**Finding the biaxial strain in the (0001) plane that gives WMoTe4 (P-6m2) the wanted minimum direct gap**

We want to find the biaxial strain in the (0001) plane at which WMoTe4 (P-6m2) has a minimum direct gap of 0.85 eV, within 0.01 eV. The runs are done with rev-vdW-DF2 in Quantum ESPRESSO. Keep in mind that calculations are available only at 0, +0.5, +1 and +1.5 %, so the answer has to be one of these settings.

At +1.5 %, the first calculation yields 0.81 eV. A value that is too low at an extreme setting leaves only one direction open. Accordingly, +0.5 % was examined next, and it gave 0.89 eV. A linear estimate from the last two points puts the target near +1.00 %. We take the closest setting, +1 %, and obtain 0.85 eV. That is close enough to the target of 0.85 eV, and the search ends after three runs.